Which of these 15 crystals of space group Pnma reaches a formation energy of −0.817 eV/atom, to within 0.090 eV/atom? Candidates were calculated one by one, PBE+U in VASP 6.6.1. The mean atomic mass of each candidate is already known:

```json
[
  {"candidate": "PrEuCuS3", "mean atomic mass (u)": 75.43},
  {"candidate": "EuY2Ni", "mean atomic mass (u)": 97.12},
  {"candidate": "CoTeO3", "mean atomic mass (u)": 46.91},
  {"candidate": "SrVGeO4", "mean atomic mass (u)": 39.31},
  {"candidate": "CoSO4", "mean atomic mass (u)": 25.83},
  {"candidate": "MnTlCuO2", "mean atomic mass (u)": 70.97},
  {"candidate": "GdCo2Ge", "mean atomic mass (u)": 86.94},
  {"candidate": "CdCoRhO4", "mean atomic mass (u)": 48.32},
  {"candidate": "EuSb2S4", "mean atomic mass (u)": 74.82},
  {"candidate": "KFeSnO4", "mean atomic mass (u)": 39.66},
  {"candidate": "CaMnO3", "mean atomic mass (u)": 28.60},
  {"candidate": "GdGaCo", "mean atomic mass (u)": 95.30},
  {"candidate": "NdEuZn2Rh2", "mean atomic mass (u)": 105.46},
  {"candidate": "RbCoSiO4", "mean atomic mass (u)": 33.78},
  {"candidate": "KVMnO4", "mean atomic mass (u)": 29.85}
]
```

In crystals of space group Pnma, the mean atomic mass and formation energy have mostly moved together in earlier results: a higher mean atomic mass, a higher formation energy. That is used to pick the next candidate.

KFeSnO4 first: −1.818 eV/atom. Too low, so next a crystal with a higher mean atomic mass: MnTlCuO2 (70.97 u), which gives −0.866 eV/atom. That is close enough to −0.817 eV/atom to be within the tolerance, so this crystal is the one sought.